The task is to find, among 8 crystals of four elements, one whose maximum zone-centre phonon frequency without LO shift is 580.11 cm⁻¹, within 10.00 cm⁻¹. Candidates are calculated one after another with PET-OMAD-S in UPET.

The table below gives the known mean atomic mass of every candidate.

```
candidate   structure  mean atomic mass (u)
Na4Au2SeC        Amm2                    72
AlGa2Bi2N5      I-4m2                    65
HgSnTeS          Pmm2                   120
Zr2HfMoSi4       Pmmm                    71
Nb3VCN3          Pmm2                    48
Cd5Te2Se2S        R3m                   101
ScAl2GaN4       P-42m                    28
GaCu2Si2B       P-6m2                    44
```

The choice is guided by earlier results for crystals of four elements, where a higher mean atomic mass mostly went along with a lower maximum zone-centre phonon frequency without LO shift. We start with Cd5Te2Se2S. Its maximum zone-centre phonon frequency without LO shift comes out as 270.07 cm⁻¹. That's too low, so next is a crystal with a lower mean atomic mass: Nb3VCN3, at 48 u. It gives 637.22 cm⁻¹. Drawing a straight line through the two latest results gives a mean atomic mass of about 56 u. We take AlGa2Bi2N5, at 65 u the closest of those left, and get 582.19 cm⁻¹. That matches the target within the tolerance. This crystal is the one we were looking for.